Objective: one of 11 films that contain phosphorus with an electron affinity of 4.06 eV, to within 0.05 eV. Method: PBE+D3(BJ) in GPAW, one candidate per run. Input structures were relaxed with PBE in a separate step. Previously calculated band gaps for all candidates are as follows.

| candidate | crystal structure | film | band gap (eV) |
|---|---|---|---|
| In3Sb2P(100) | I-4m2 | 6.8 Å | 0.230 |
| LiZnP(110) | half-Heusler | 14.2 Å | 1.134 |
| Al2PN(11-20) | P3m1 | 7.0 Å | 1.532 |
| Ga6As5P(010) | Cm | 18.2 Å | 0.851 |
| GaIn2P3(100) | I-4m2 | 4.1 Å | 1.517 |
| LiBeP(100) | P4/nmm | 3.6 Å | 1.839 |
| In3As2P(11-20) | P3m1 | 8.6 Å | 1.005 |
| Ga3In2P5(100) | Imm2 | 4.0 Å | 1.876 |
| Al2GaP3(010) | Cc | 5.8 Å | 0.459 |
| Ga2InSb2P(11-20) | P3m1 | 4.3 Å | 1.395 |
| Al2Ga2InAs2P3(010) | Cm | 8.0 Å | 1.316 |

Candidates are ordered using a trend found earlier for films that contain phosphorus, in which a larger band gap mostly goes with a smaller electron affinity.

1. Initial candidate: Al2GaP3(010), with 5.13 eV.
2. The next candidate, Al2Ga2InAs2P3(010), has a larger band gap of 1.316 eV, chosen because the last result was too high. Its result is 3.92 eV.
3. The last two points, taken as linear, give a band gap of about 1.217 eV for the target. The nearest remaining candidate, LiZnP(110) with 1.134 eV, gives 2.99 eV.
4. LiZnP(110) departs from the assumed trend, so factors other than band gap also contribute. The search continues. With the result below the target, Ga6As5P(010) is selected next for its smaller band gap of 0.851 eV. This yields 4.09 eV.

The crystal therefore matches the target of 4.06 eV within tolerance, after four runs.